At which biaxial strain in the (001) plane does the band gap of ZrHfO4 (Pc) come to 5.541 eV, within 0.020 eV? Calculations with HSE06@PBE, run in GPAW, are used to settle this. These calculations start from structures relaxed in a preceding step with PBE. Calculations are limited to a fixed set of settings, namely -3, -1.5, 0, +1.5 and +3 %.

Starting at 0 %, the workflow obtains 5.694 eV.
This is too high, and a single run does not show which way the setting should move, so a second run follows at −3 %. It gives 5.973 eV.
A linear estimate based on the last two runs gives about +1.6 %, and the run at the nearest available setting, +1.5 %, results in 5.614 eV.
From the last two points, a linear estimate places the target at roughly +2.4 %. The run at +3 %, the closest setting on offer, returns 5.542 eV.
This result lies within the tolerance around the target of 5.541 eV, so the search stops here after four runs.